## Finding the biaxial strain in the (001) plane that gives GaIn3AsP3 (Pmm2) a chosen volume per atom

Using PBEsol in VASP 6.6.1, we look for the biaxial strain in the (001) plane that brings the volume per atom of GaIn3AsP3 (Pmm2) to 25.130 Å³, with a tolerance of 0.060 Å³. The available settings are limited to -2.4, -1.2, 0, +1.2 and +2.4 %.

Our first try is at -1.2 %, which gives 24.314 Å³. Our current value is too low, and stretching a crystal usually gives it more volume. The search therefore moves to 0 %, which gives 24.597 Å³. Drawing a straight line through the last two results, we expect the target near +2.3 %. We take the closest available setting, +2.4 %, and get 25.118 Å³. That is within the tolerance, so the search ends here.

Here is a summary of all the runs above, kept in the order in which they were carried out.

| strain (%) | volume per atom (Å³) |
|---|---|
| -1.2 | 24.314 |
| 0 | 24.597 |
| 2.4 | 25.118 |